**The biaxial strain in the (001) plane at which Al2CoNi (P4/mmm) reaches a target density**

The aim here is to find the biaxial strain in the (001) plane that gives Al2CoNi (P4/mmm) a density of 6.156 g/cm³ within 0.009 g/cm³. All calculations were done with EAM in LAMMPS 22 Jul 2025. Only 0, +1, +2 and +3 % can be used as settings.

At +1 %, the first calculation yields 6.091 g/cm³. I found the value to be too low. As stretching a crystal usually lowers its density, the next setting to try was 0 %, and it gave 6.151 g/cm³. This is within the tolerance of the target, so I stopped the search here.